The task is to identify which of 9 crystals of space group C2/m reaches a formation energy of -1.756 eV/atom within 0.080 eV/atom. Calculations with LDA in CP2K treat one candidate at a time. The table below lists each candidate together with its mean atomic mass, which is known beforehand.

```json
[
  {"candidate": "GeSnBi4Te8", "mean atomic mass (u)": 146},
  {"candidate": "Pb7TeSe6", "mean atomic mass (u)": 147},
  {"candidate": "Na3In2CoO6", "mean atomic mass (u)": 38},
  {"candidate": "Ni3Sn2Bi2", "mean atomic mass (u)": 119},
  {"candidate": "Sn7TeSe6", "mean atomic mass (u)": 102},
  {"candidate": "Sc2InCu3O6", "mean atomic mass (u)": 41},
  {"candidate": "VSnS4", "mean atomic mass (u)": 50},
  {"candidate": "AlGaO3", "mean atomic mass (u)": 29},
  {"candidate": "Y2Sc3InN6", "mean atomic mass (u)": 43}
]
```

Earlier results for crystals of space group C2/m show that those with a higher mean atomic mass mostly have a higher formation energy. This guides the choice of candidates. For GeSnBi4Te8, the first candidate, the calculation gives -0.187 eV/atom. The result lies above the target. The search therefore moves to VSnS4, whose mean atomic mass is lower at 50 u, and obtains -0.696 eV/atom. Too high a value calls for a lower mean atomic mass, so AlGaO3 (29 u) follows. It gives -2.712 eV/atom. A linear estimate from the last two results puts the target near a mean atomic mass of 39 u. The nearest remaining candidate is Na3In2CoO6 (38 u), which yields -1.735 eV/atom. The crystal therefore meets the requirement, and no further candidate is examined.